**Y2Zr3Al3 (Amm2): adjusting biaxial strain in the (010) plane to obtain a required density**

This brief records a search for the biaxial strain in the (010) plane that brings the density of Y2Zr3Al3 (Amm2) to 4.86 g/cm³, to within 0.01 g/cm³, using PBE as implemented in VASP. Calculations are available only at the following settings: -2, -1, 0, +1 and +2 %.

The first run, at -2 %, gives 4.97 g/cm³. At this stage the result is too high. It is known that stretching a crystal usually lowers its density. The search therefore moves to -1 %, where the value is 4.93 g/cm³. On a linear estimate from the last two runs, about +0.7 % is required. The run at +1 %, closest to this, gives 4.87 g/cm³. The target is thereby reached within the tolerance, which ends the search after a total of three runs.